This search looks for the pressure at which the density of SrO (rock salt) comes to 5.66 g/cm³, within 0.04 g/cm³. Each run uses rigid-ion Morse in LAMMPS. Only the values 0, 4, 8, 12 and 16 GPa can be sampled in the calculations.

The starting point is 16 GPa. It gives 5.84 g/cm³.

The last value was too high. It is known that pressure raises the density. This points to 12 GPa as the next setting. The run gave 5.68 g/cm³.

This result lies close enough to the target of 5.66 g/cm³. The search stops after two runs.